# Finding the pressure that gives MgGeO3 (R32) a set minimum direct gap

Using SCAN in GPAW, we searched for the pressure giving a minimum direct gap of 3.43 eV for MgGeO3 (R32), to within 0.02 eV. The geometries used here came from an earlier relaxation with PBE. Only the settings 0, 2, 4 and 8 GPa were accessible to the calculations.

The search began at 0 GPa, with a result of 3.34 eV.

Because the first run, at an extreme setting, already gave a value that was too low, the search could only move in one direction. 4 GPa came next and gave 3.54 eV.

A linear estimate from the last two runs put the target near 1.8 GPa, so we ran at 2 GPa, the closest setting available. It gave 3.44 eV.

The value was within the tolerance, which ended the search.